**Finding the biaxial strain in the (0001) plane that gives ZrTiN2 (P-6m2) a desired density**

The question addressed here is at which biaxial strain in the (0001) plane the density of ZrTiN2 (P-6m2) reaches 6.865 g/cm³, within 0.020 g/cm³, and it is answered by LDA calculations in CP2K. Calculations are available only at -1.5, -0.75, 0, +0.75 and +1.5 %, so the answer can be given only in terms of these settings.

A first calculation at 0 % gives a value of 6.723 g/cm³. It is established that stretching a crystal usually lowers its density. As the value found up to this point is too low, the search continued at -1.5 %, where the calculation gave 6.877 g/cm³. No further calculation is required, as this result already lies within the tolerance. If one interpolates between the runs, exactly 6.865 g/cm³ is expected at about -1.383 %.